Question for this entry: at which biaxial strain in the (0001) plane does the electronic permittivity of Al2AsP (R3m) come to 8.90 (within 0.01)? I answer it with PBEsol runs in VASP 6.6.1. Runs are possible at -1, 0, +1 and +2 % and at no other setting.

The first run, at +2 %, gives 9.04.
My starting point was already at the end of the range, and the result there was too high. That leaves only one direction to go, so the next run was +1 %, which gave 8.96.
The last two runs, joined by a straight line, point to about +0.2 %. The closest I can take is 0 %, which gives 8.90.
Close enough to 8.90. Search done.

For the record, these are all the runs in the order they were made.

```
strain (%)  electronic relative permittivity
2                                       9.04
1                                       8.96
0                                       8.90
```